Finding the share of Sb replaced by P at which In2SbAs (P3m1) reaches a target density

Which share of Sb replaced by P gives In2SbAs (P3m1) a density of 5.222 g/cm³, within 0.020 g/cm³? Runs with PBEsol in the unnamed code are carried out until this is settled. Calculations can be carried out only at the following settings: 0, 33.3, 66.7 and 100 %.

Starting at 0 %, the value comes out as 5.646 g/cm³. An initial value above the target, obtained at the limit of the range, left settings on only one side to try. Next was 66.7 %: 5.395 g/cm³. Since the previous step did not go far enough, the search continues at 100 %, with the result 5.211 g/cm³. This agrees with the target of 5.222 g/cm³ within the tolerance, which concludes the search after three runs. An interpolation between the runs places the exact value of 5.222 g/cm³ at about 98.0 %.